Which of 9 crystals of space group P-3m1 has an elastic constant C11 of 414 GPa, within 10 GPa? The candidates are calculated one by one with PET-OMAD-S+D3(BJ) in UPET 0.3.1.

The following table lists the volume per atom of the candidates, taken from earlier calculations.

```
candidate	volume per atom (Å³)
LiGaSe2	18.007
K2BaS2	30.188
BaNa2S2	25.266
Sc2Ga3InN6	10.283
Sc2Al3InN6	9.718
Y3Sc2InN6	12.613
YSc2N3	11.872
YGaIn4N6	12.071
BaAg2S2	21.922
```

The choice is guided by earlier results for crystals of space group P-3m1, in which those with a larger volume per atom mostly have a lower elastic constant C11.

Starting with YGaIn4N6, the calculation gives an elastic constant C11 of 299 GPa.

Since the value is too low, a candidate with a smaller volume per atom follows, namely Sc2Al3InN6 with 9.718 Å³. The calculation gives 453 GPa.

A straight line through the last two results puts the target at a volume per atom of about 10.314 Å³. Sc2Ga3InN6 comes nearest among those left, at 10.283 Å³. It gives 415 GPa.

The search is complete, since this crystal meets the target, 414 GPa.